The pressure at which the lattice parameter c of ScInGe2Te5 (P3m1) equals 17.33 Å, to within 0.03 Å, is found by calculations in Quantum ESPRESSO 7.5 with rev-vdW-DF2. Only the following settings are available for calculation: 0, 1, 2 and 4 GPa.

First run: 4 GPa, result 17.12 Å.

The value so far is too low. Since pressure usually shortens the lattice parameters, the next run uses 2 GPa. It gives 17.34 Å.

The result lies within the tolerance, and the search stops here, after two runs.